This search goes through 8 crystals that contain silicon to find one whose density is 2.3 g/cm³, within 0.1 g/cm³. Candidates are run one at a time with rev-vdW-DF2 in CP2K 2026.2. To guide the choice, here is the mean atomic mass of every candidate, known before the search.

```json
[
  {"candidate": "Si2GeC (P3m1)", "mean atomic mass (u)": 35},
  {"candidate": "SrPd2Si2 (I4/mmm)", "mean atomic mass (u)": 71},
  {"candidate": "ZnSiP2 (R3m)", "mean atomic mass (u)": 39},
  {"candidate": "MgSiP2 (I-42d)", "mean atomic mass (u)": 29},
  {"candidate": "Si2Ge (P3m1)", "mean atomic mass (u)": 43},
  {"candidate": "SiSe2 (C222_1)", "mean atomic mass (u)": 62},
  {"candidate": "Si3Ge4C (Pm)", "mean atomic mass (u)": 48},
  {"candidate": "Si2SnC (Fmm2)", "mean atomic mass (u)": 47}
]
```

The search is guided by a trend seen in earlier results for crystals that contain silicon. Those with a higher mean atomic mass mostly also have a higher density.

1. Our first calculation, for ZnSiP2, gives a density of 3.3 g/cm³.
2. The result is above the target. We move to a crystal with a lower mean atomic mass, MgSiP2 at 29 u, and obtain 2.3 g/cm³.

This is the crystal the search was looking for.